## Finding a crystal with a chosen Young's modulus among crystals of space group P3m1

Task: among 12 crystals of space group P3m1, find one with a Young's modulus of 79.8 GPa, within 10.0 GPa. I compute one candidate at a time, using MACE-MPA-0 in MACE. The volume per atom of every candidate is already known from earlier calculations. I list them here.

| candidate | volume per atom (Å³) |
|---|---|
| Zn3HgSeS3 | 22.67 |
| Si2GeC3 | 11.11 |
| MgCd2SeS2 | 26.52 |
| Co8Pd3Ir3 | 12.88 |
| NiRhRu2 | 13.31 |
| MgZnHgO3 | 14.06 |
| TiTa3Nb4C4 | 13.88 |
| TiWC | 12.38 |
| ScAl3In2N6 | 13.02 |
| Ti2MnCN2 | 9.16 |
| AlIn2P2N | 20.78 |
| MgHgS2 | 25.14 |

For crystals of space group P3m1, I know from earlier results that the Young's modulus is mostly lower when the volume per atom is larger. I pick candidates accordingly.

I begin with Co8Pd3Ir3 and get a Young's modulus of 256.5 GPa.

That is above the target. Next is Zn3HgSeS3, with a larger volume per atom of 22.67 Å³. Result: 65.0 GPa.

A straight line through the last two results puts the target at a volume per atom of about 21.91 Å³. Of those left, AlIn2P2N comes nearest, at 20.78 Å³. It gives 89.4 GPa.

This crystal meets the target. Done after three runs.